Finding the right effective electron mass among crystals of space group P3m1 that contain oxygen

To find which of 14 crystals of space group P3m1 that contain oxygen has an effective electron mass of 1.9 mₑ within 0.1 mₑ, we run r2SCAN calculations in the unnamed code, one candidate at a time.

From earlier calculations, we have the following values of minimum direct gap for the candidates.

| candidate | minimum direct gap (eV) |
|---|---|
| MgZn2Sn3O6 | 1.03 |
| Mg3Zn2HgO6 | 0.40 |
| La2Y2Al2O9 | 2.63 |
| MgZnCd2O4 | 0.59 |
| La2Y2Sc2O9 | 3.43 |
| Zn2CdO3 | 0.39 |
| LaScO3 | 4.17 |
| Mg3Zn2CdO6 | 1.24 |
| Mg2ZnCdO4 | 1.47 |
| NaLiO2 | 2.55 |
| MgZn2Ge3O6 | 0.62 |
| GaAgO2 | 1.82 |
| La2Lu2Y2O9 | 4.19 |
| MgZnSnO3 | 1.37 |

Earlier work on crystals of space group P3m1 that contain oxygen suggests a helpful rule for them: where the minimum direct gap is larger, the effective electron mass is mostly larger as well. This guides the choice.

Starting with MgZnSnO3, the calculation gives 0.4 mₑ. The value falls short, so we move to La2Lu2Y2O9, with a larger minimum direct gap of 4.19 eV, and obtain 1.9 mₑ. That makes it the crystal the search was after, and it ends after two runs.